Which of the films that contain sulfur has the electron affinity we are after?

The search is for one of 8 films that contain sulfur with an electron affinity of 4.477 eV, give or take 0.060 eV. Each candidate is calculated in turn with r2SCAN+SOC in the unnamed plane-wave code. Before these calculations, the structures had been relaxed with r2SCAN.

We can start from earlier results, which give the following values of band gap for the candidates.

```json
[
  {"candidate": "Ag2S(100)", "crystal structure": "P4_32_12", "film": "8.9 Å", "band gap (eV)": 1.215},
  {"candidate": "HgGeS(11-20)", "crystal structure": "P3m1", "film": "8.9 Å", "band gap (eV)": 0.812},
  {"candidate": "InBiS2(010)", "crystal structure": "P2_1/m", "film": "11.1 Å", "band gap (eV)": 0.628},
  {"candidate": "CuAsS(100)", "crystal structure": "Pnma", "film": "11.3 Å", "band gap (eV)": 0.304},
  {"candidate": "LaHS(100)", "crystal structure": "P4/nmm", "film": "12.2 Å", "band gap (eV)": 1.126},
  {"candidate": "CuSiAsS(11-20)", "crystal structure": "R3m", "film": "7.5 Å", "band gap (eV)": 0.644},
  {"candidate": "InCdSbS(11-20)", "crystal structure": "R3m", "film": "4.4 Å", "band gap (eV)": 2.227},
  {"candidate": "Cu2GeS3(100)", "crystal structure": "Imm2", "film": "7.5 Å", "band gap (eV)": 0.330}
]
```

For films that contain sulfur, earlier results show that band gap and electron affinity tend to move in opposite directions: a larger band gap mostly means a smaller electron affinity. We use this to pick the next candidate.

First up is Cu2GeS3(100), and its electron affinity is 4.963 eV. The value lies above the target. A crystal with a larger band gap should help, so HgGeS(11-20) (0.812 eV) is next, giving 4.438 eV. This is the crystal we were looking for.